Selecting among crystals that contain germanium by band gap

Among 11 crystals that contain germanium, the one with a band gap of 3.79 eV, within 0.20 eV, was sought by calculating one candidate after another with LAK in VASP 6.6.1. The crystal structures used here had been relaxed beforehand with PBE. The following table gives the known mean atomic mass of each candidate.

```
candidate   structure  mean atomic mass (u)
SiGe3          P6_3mc                 61.49
Mg2GeSnO6          R3                 33.59
GeSn5O6            Cm                 63.51
Mg2TiGeO6          R3                 26.51
GePb2C         P6_3mc                124.76
TiGe3O8          Immm                 32.81
ZrSi4GeN8         R3m                 27.73
LaNi2Ge2       I4/mmm                 80.31
Si2Ge3SnN8         Pm                 36.06
Pt2SiGe        P4/mmm                122.72
GeSnO4         I4_1/a                 42.56
```

Among crystals that contain germanium, a higher mean atomic mass has mostly gone along with a smaller band gap in earlier results, which served as a guide in this search.

For Pt2SiGe, the first candidate, the calculated band gap is 0.00 eV. The value is too low, which points to a crystal with a lower mean atomic mass, and ZrSi4GeN8, whose mean atomic mass is 27.73 u, yields 2.11 eV. Since the result lies below the target, the next candidate has a lower mean atomic mass. It is Mg2TiGeO6, at 26.51 u, and it gives 3.84 eV. This crystal meets the target within the tolerance and ends the search.